Task: find the pressure at which the volume per atom of Au2IO3 (R-3m) reaches 16.9 Å³, within 0.1 Å³. Calculations use PBEsol in SIESTA. The run grid is fixed at 0, 4, 8 and 12 GPa. Points between these settings cannot be run.

First run, at 8 GPa: 15.4 Å³.

The last result was too low. The next step follows because pressure lowers the volume per atom. It is 4 GPa, which gives 16.1 Å³.

A linear estimate puts the target near −0.6 GPa. The run at 0 GPa, the nearest available, gives 16.9 Å³.

The result is close enough to 16.9 Å³. The search ends here, after three runs.